Finding the share of Ge replaced by Si at which BaZrAl4Ge4 (P2/m) reaches a given Poisson's ratio

We searched for the share of Ge replaced by Si that brings the Poisson's ratio of BaZrAl4Ge4 (P2/m) to 0.312 within 0.001, using MACE-MPA-0 in MACE 0.3.16. Runs are available only at 25, 50, 75 and 100 %.

The first run, at 50 %, gives 0.305. That is too low, and one run does not show which way to go, so a second run follows at 25 %. It gives 0.312. That is within tolerance, so no further run is needed. The search took two runs.